The question is which share of Se replaced by Te gives PtSe2 (CdI2 type) a volume per atom of 23.9 Å³, within 0.2 Å³. It is answered by calculations with r2SCAN+D3(BJ), carried out in the unnamed plane-wave code. Calculations are available only at the following settings: 0, 16.7, 66.7, 83.3 and 100 %.

Starting at 83.3 %, the result is 24.2 Å³. That exceeds the target, but one point alone does not indicate which way to go. A second run at 16.7 % gives 21.6 Å³. With the target bracketed by 16.7 % and 83.3 %, the next setting is 66.7 %, which lies between them. The value there is 23.4 Å³. The target of 23.9 Å³ is bracketed by the neighbouring settings 66.7 % and 83.3 %, but neither result lies within the tolerance. The closest is 83.3 %, which gives 24.2 Å³. A linear interpolation between the two results suggests that the target would be reached at around 77 %. No setting is therefore selected.

For reference, the runs described above are tabulated here in the order in which they were performed.

| share replaced (%) | volume per atom (Å³) |
|---|---|
| 83.3 | 24.2 |
| 16.7 | 21.6 |
| 66.7 | 23.4 |